We search for the biaxial strain in the (0001) plane that brings the volume per atom of HgS (P3_221) to 22.06 Å³. The tolerance is 0.04 Å³. All runs use revPBE+D3(BJ) in CP2K. We can run at -3, -2, -1 and 0 %. No other settings are possible.

A run at 0 % comes first. It gives 22.87 Å³.

The current value is too high. The next setting follows from physics, because stretching a crystal usually gives it more volume. We choose −2 %. It yields 22.32 Å³.

A straight line through the last two runs reaches the target at about −2.9 %. The nearest available setting is −3 %. It gives 22.06 Å³.

The result lies within the tolerance. No further runs are needed.

The table below lists all runs in the order they were made.

```
strain (%)  volume per atom (Å³)
0                          22.87
−2                         22.32
−3                         22.06
```